I searched for the pressure at which the mean nearest-neighbour distance of HgSiSb2 (R3m) is 2.6121 Å, give or take 0.0040 Å, using PBE in VASP 6.6.1. The setup allows runs at 0, 1.5, 3 and 4.5 GPa, but not at any other setting.

I started at 0 GPa, which gave 2.6727 Å. With the current value too high, and given that pressure usually brings the atoms closer together, the sensible next step was 1.5 GPa. It produced 2.6471 Å. Going by a straight line through the last two points, about 3.6 GPa should hit the target. The nearest setting, 3 GPa, gave 2.6248 Å. Drawing a straight line through the last two results puts the target near 3.9 GPa, so I went to the closest setting, 4.5 GPa, and got 2.6049 Å. Neither of the adjacent settings 3 GPa and 4.5 GPa gets within the tolerance, although 2.6121 Å lies between what they give. The best of them is 4.5 GPa, with 2.6049 Å. By linear interpolation the target would be reached at about 4.0 GPa, which is not one of the available settings.